Calculations with PET-OMAD-S, carried out in UPET 0.3.1, are used to find the share of Sb replaced by As that brings the mean nearest-neighbour distance of GaAlSb2 (P-4m2) to 2.5150 Å, within 0.0100 Å. Of all possible settings, only 0, 25, 50, 75 and 100 % are covered by calculations.

At 100 %, the starting point, the result is 2.4568 Å. Too low a value at the very first setting, which lies at one end of the range, leaves settings on one side only. Of these, 50 % is tried next and gives 2.5134 Å. That result meets the target of 2.5150 Å within the tolerance, so no further runs are needed.